Among 14 films with (11-20) faces, we look for one with a surface energy of 0.891 J/m² ± 0.080 J/m². Candidates are calculated one by one with r2SCAN in the unnamed code.

From earlier calculations, the candidates have the following mean nearest-neighbour distances:

| candidate | crystal structure | film | mean nearest-neighbour distance (Å) |
|---|---|---|---|
| ScAlGaN3(11-20) | P3m1 | 4.8 Å | 1.88 |
| ZrZnN2(11-20) | P3m1 | 4.9 Å | 1.93 |
| AlGaO3(11-20) | R-3 | 7.4 Å | 1.84 |
| Y2ZnNiO6(11-20) | R-3 | 5.4 Å | 1.94 |
| Ga2InAs2P(11-20) | P3m1 | 6.2 Å | 2.43 |
| BaHfAs2(11-20) | R-3m | 8.0 Å | 2.77 |
| GaInN2(11-20) | R-3m | 6.3 Å | 2.00 |
| Ag(11-20) | P6_3/mmc | 5.7 Å | 2.81 |
| GeSn5C4(11-20) | R3m | 3.7 Å | 2.11 |
| Al2InN3(11-20) | P3m1 | 8.1 Å | 1.88 |
| BaSi2(11-20) | CdI2 type | 4.1 Å | 2.68 |
| MgTe(11-20) | NiAs type | 10.5 Å | 2.86 |
| NbVC2(11-20) | P-6m2 | 4.4 Å | 2.00 |
| TaMoCN(11-20) | P3m1 | 5.9 Å | 2.07 |

For films with (11-20) faces, a larger mean nearest-neighbour distance has mostly gone with a lower surface energy in earlier results, and the choice follows this.

The search starts with TaMoCN(11-20), which gives 2.571 J/m². Too high, so next a crystal with a larger mean nearest-neighbour distance: MgTe(11-20), at 2.86 Å. It gives 0.474 J/m². A linear estimate puts the target at a mean nearest-neighbour distance of about 2.70 Å. BaSi2(11-20), at 2.68 Å, is the nearest remaining candidate and gives 0.629 J/m². A straight line through the last two results puts the target at a mean nearest-neighbour distance of about 2.38 Å. Of those left, Ga2InAs2P(11-20) (2.43 Å) is nearest and gives 0.680 J/m². Since the value is too low, the next candidate has a smaller mean nearest-neighbour distance: GeSn5C4(11-20), with 2.11 Å. Result: 0.941 J/m². That is the crystal we were looking for, found after five runs.